### Finding a target electron affinity among films that contain sulfur

The question was which of 14 films that contain sulfur had an electron affinity of 2.100 eV, within 0.090 eV. We calculated the electron affinity one candidate at a time, with r2SCAN in VASP. We did not relax the structures here. That had been done earlier with PBEsol.

Earlier calculations gave the band gap of each candidate. The table lists them.

```
candidate          crystal structure                    film  band gap (eV)
CdZnS2(11-20)                      –   8 Å, S at the surface            2.7
AlAgSeS(010)                      Cc                   4.1 Å            2.9
KHS(110)                      P2_1/m                   9.5 Å            3.9
Zr3Sn3Te2S10(110)                  –  8 Å, Te at the surface            0.5
CdHgTeS(11-20)                  P3m1                   8.7 Å            1.6
Pb2TeS(110)                   P4/mmm                   6.3 Å            1.1
ZnS(10-10)                         –  10 Å, S at the surface            2.9
MgCd3Te2S2(11-20)                R3m                   6.5 Å            2.1
Mg3Se2S(100)                   I-4m2                   4.1 Å            3.7
CaSO4(110)                     F-43m                   6.0 Å            5.9
SrCa4S5(11-20)                  R-3m                   6.1 Å            1.9
Ge5Te4S(010)                      Cm                   8.2 Å            0.8
SnPb2S3(100)                    Immm                   8.3 Å            1.3
Al2CS(11-20)                     R3m                   6.9 Å            1.4
```

The choice followed earlier results for films that contain sulfur. In these, the electron affinity was mostly smaller where the band gap was larger.

The first candidate was CdHgTeS(11-20). Its electron affinity came out as 3.974 eV.

That was too high. So a crystal with a larger band gap came next: KHS(110), with 3.9 eV. It gave 0.943 eV.

Too low. The next candidate needed a smaller band gap. MgCd3Te2S2(11-20) had 2.1 eV and gave 3.664 eV.

This was too high. We picked Mg3Se2S(100), with a larger band gap of 3.7 eV. The result was 2.655 eV.

The search ended without a match. The results so far and the search rule put the wanted band gap between 3.7 eV and 3.9 eV. No untried candidate lay in that range. The closest result was that of Mg3Se2S(100), at 2.655 eV.